PdTe2 (CdI2 type): adjusting biaxial strain in the (0001) plane to reach a given c-axis product of resistivity and mean free path

Target: a c-axis product of resistivity and mean free path of 14.25 ×10⁻¹⁶ Ω m² for PdTe2 (CdI2 type), to within 0.08 ×10⁻¹⁶ Ω m², by varying the biaxial strain in the (0001) plane. Calculations were done with PBEsol in the unnamed code. Calculations can only be run at the following settings: -0.8, 0, +0.8 and +1.6 %.

A first calculation at 0 % yields 13.42 ×10⁻¹⁶ Ω m². This falls short of the target. To find the direction, a second run at +0.8 % was needed, and it gives 14.22 ×10⁻¹⁶ Ω m². That falls within the tolerance, which ends the search after two runs.